Which of 14 crystals of space group Pmm2 that contain platinum has a formation energy of −0.1288 eV/atom, within 0.0100 eV/atom? The formation energy is calculated with PBEsol in SIESTA 5.4.2, one candidate at a time.

Each candidate comes with a known mean atomic mass:

| candidate | mean atomic mass (u) |
|---|---|
| Cu3Pt3SnSb | 127.0 |
| FeCoNiPt | 92.1 |
| Zn3Pt3Sn2 | 127.3 |
| MnCoPt6 | 160.5 |
| CoNiPtRu | 103.4 |
| Co3Ni2Pt3 | 109.9 |
| FeCo2Pt | 92.2 |
| Zn3Pt3Sb2 | 128.1 |
| Zn3Pt3SnSb | 127.7 |
| CrFePdPt | 102.3 |
| CrFeAuPt | 125.0 |
| FeNi6Pt | 75.4 |
| LaPt2GeAs | 135.3 |
| Ga2Cd3Pt3 | 132.7 |

Past calculations on crystals of space group Pmm2 that contain platinum point to a trend. A higher mean atomic mass mostly comes with a lower formation energy. This guides the choice of candidates.

1. First up is LaPt2GeAs, with a result of −0.9394 eV/atom.
2. The result falls short. We turn to a crystal with a lower mean atomic mass: FeCoNiPt, at 92.1 u. Its result is −0.0666 eV/atom.
3. Following a straight line through the last two points leads to a mean atomic mass of about 95.2 u. Among the remaining crystals, FeCo2Pt is closest, at 92.2 u. It yields −0.0261 eV/atom.
4. The result for FeCo2Pt moved away from the target, against the rule of thumb. So the mean atomic mass is not all that counts. The search goes on. As the value exceeded the target, the next candidate was CrFePdPt, whose mean atomic mass was higher at 102.3 u. The result was −0.1294 eV/atom.

That result is close enough to the target of −0.1288 eV/atom. The search ends with this crystal.